**Finding a crystal with a set elastic constant C12 among crystals of two elements**

Which of 9 crystals of two elements had an elastic constant C12 of 79.48 GPa, within 5.00 GPa? We calculated one candidate after another with PBE in Quantum ESPRESSO 7.5. The volume per atom of each candidate was known from earlier calculations:

```
candidate    structure  volume per atom (Å³)
Si5Sn            I-4m2                22.692
SnSb         rock salt                29.509
LiHg         CsCl type                18.620
CaPd2      cubic Laves                19.359
FePt3       Cu3Au type                14.969
AuPd3       Cu3Au type                15.965
LaH2          fluorite                15.086
AlRh         CsCl type                13.525
VH2           fluorite                 6.211
```

Among crystals of two elements, earlier results had shown that the elastic constant C12 was mostly lower where the volume per atom was larger. We used this to pick candidates. We started with VH2, which gave 116.85 GPa. The value exceeded the target, so we moved to a larger volume per atom and took FePt3 (14.969 Å³), which gave 189.92 GPa. For FePt3, the value went the wrong way, which showed that the volume per atom was not the only factor. We carried on. To bring the value down, we picked Si5Sn, with a larger volume per atom of 22.692 Å³, and obtained 25.45 GPa. From a straight line through the two latest results, the target lay near a volume per atom of 20.155 Å³. We took CaPd2, at 19.359 Å³, and obtained 76.53 GPa. This was the crystal being looked for, and the search ended there.